Using GPAW 26.7.0 with RPBE, the minimum direct gap is calculated for candidates from 12 crystals of space group Cm that contain oxygen, one at a time, until one reaches 2.943 eV within 0.100 eV. The crystal structures were relaxed beforehand with PBEsol, a different method from the one used for the values here.

The candidates, with their previously known mean atomic masses, are these:

| candidate | mean atomic mass (u) |
|---|---|
| Cs3Rb5O4 | 74.2 |
| Na3AgH4O4 | 20.4 |
| TaNbO5 | 50.6 |
| HfIn2GeO7 | 53.9 |
| AlGa3O6 | 33.2 |
| In2SiGeO7 | 40.2 |
| ScGaO3 | 32.5 |
| Ta3VO10 | 53.8 |
| Na3Cu5O4 | 37.6 |
| ScAlGa2O6 | 30.7 |
| AlGaO3 | 28.9 |
| In2GeSnO7 | 48.5 |

In earlier work on crystals of space group Cm that contain oxygen, those with a higher mean atomic mass were mostly found to have a smaller minimum direct gap. Candidates are picked with this in mind. Starting with ScGaO3 gives a minimum direct gap of 3.273 eV. Since the result is above the target, Na3Cu5O4 is chosen next for its higher mean atomic mass of 37.6 u. Its result is 0.952 eV. Linear estimate from the last two results: mean atomic mass about 33.2 u. Closest remaining candidate: AlGa3O6, at 33.2 u. Result: 2.891 eV. At 2.891 eV, AlGa3O6 satisfies the target of 2.943 eV, so the search is complete after three runs.